This section finds the share of As replaced by Sb at which Be2SiSnAs4 (I-4) has a Debye temperature of 288.16 K, within 5.00 K. The runs use PET-MAD-S 1.6 in UPET 0.3.1. The available runs are limited to 0, 25, 50, 75 and 100 %.

A first run is made at 75 %. The result is 310.01 K.

The value is too high. The direction is not yet known. A second run at 25 % gives 357.61 K.

A straight line through the last two points crosses the target at about 98 %. The run at 100 %, the nearest setting, gives 289.31 K.

The result is close enough to the target. The search took three runs.